**Finding the biaxial strain in the plane normal to [001] that gives SnO (litharge) the wanted volume per atom**

Here's a search for the biaxial strain in the plane normal to [001] at which SnO (litharge) has a volume per atom of 17.53 Å³ (tolerance 0.04 Å³). All runs are PBE+D3(BJ), done in the unnamed plane-wave code. Runs are limited to -1.94, -0.59, 0, +1.35 and +1.64 %, and no other settings are available.

I started at +1.35 % and got 17.82 Å³. The current value is too high, and stretching a crystal usually gives it more volume. That makes −0.59 % the sensible next step. It gave 17.38 Å³. Drawing a straight line through the last two results puts the target at roughly +0.07 %. The closest available setting, 0 %, gives 17.52 Å³. That's within the tolerance, so the search is done.